The target is a lattice parameter a of 4.586 Å for ZnTe (wurtzite), within 0.020 Å. The setting to vary is share of Zn replaced by Cd. Each run uses r2SCAN in the unnamed code. The settings at which a calculation may be performed are restricted to 0, 16.7, 66.7, 83.3 and 100 %.

The first result is 4.364 Å. It comes from the run at 16.7 %. Too low so far. One point cannot show the trend. The next run is at 66.7 %, and it gives 4.524 Å. A linear estimate puts the target near 86 %. The nearest setting available is 83.3 %. There the result is 4.576 Å. The target is met within the tolerance. That ends the search after three runs.